At which biaxial strain in the (001) plane does the mean nearest-neighbour distance of TaW6 (C2/m) reach 2.73 Å, within 0.01 Å? Calculations with GFN1-xTB in tblite can answer this. Runs were possible at a fixed set of settings only. These were -3.6, -2.4, -1.2 and 0 %.

The first run is at -1.2 %. It gives 2.76 Å. The search tries -3.6 % next and gets 2.73 Å. The reason for this choice is simple. The value was too high, and stretching a crystal usually moves its atoms apart. That meets the target of 2.73 Å, so the search is over.